# Adjusting the minimum direct gap of W2TeSe3 (P3m1) by pressure

This section follows a search for the pressure at which the minimum direct gap of W2TeSe3 (P3m1) equals 1.25 eV within 0.01 eV, using LDA in GPAW. These calculations start from structures relaxed with rev-vdW-DF2, not with the method used for the properties themselves. It is worth keeping in mind that the runs are limited to a fixed set of settings, namely 0, 2, 4 and 8 GPa.

A first calculation at 0 GPa yields 1.13 eV. Since the first run, made at the end of the range, gave a value that was too low, every setting that could raise it lies on the same side. We take 2 GPa next and find 1.19 eV. From a straight line through the two latest points, the target should lie near 4.0 GPa. The closest setting available, 4 GPa, yields 1.25 eV. The result therefore meets the target of 1.25 eV within the tolerance, and we end the search.